Here we search for the biaxial strain in the (110) plane that gives TiCu (P4/nmm) a strain normal to the plane of −2.1 %, with a tolerance of 0.2 %, by running r2SCAN+D3(BJ) calculations in the unnamed code. Runs are available at -3, -1.5, +1.5 and +3 % and at no other settings.

Starting at −3 %, the calculation returns 1.9 %. A value that is too high can be corrected with some basic physics: a crystal that is stretched in a plane usually gets thinner across it. So we move to +1.5 %. This gives −1.1 %.

A straight line through the last two runs reaches the target at about +3.0 %. The nearest available setting is +3 %, which gives −2.2 %. That result is close enough to −2.1 %, and we can stop.